We look for the pressure at which TiH2 (fluorite) has a product of resistivity and mean free path of 10.68 ×10⁻¹⁶ Ω m². A deviation of up to 0.01 ×10⁻¹⁶ Ω m² is accepted. The calculations use PBE in Quantum ESPRESSO. Runs can be carried out at 0, 1.5, 3 and 4.5 GPa and at no other settings.

At 3 GPa, the first run gives 10.75 ×10⁻¹⁶ Ω m².
This is too high. With one run, the right direction is unknown. The second run uses 4.5 GPa. Its result is 10.68 ×10⁻¹⁶ Ω m².
The result falls inside the tolerance. The search is complete.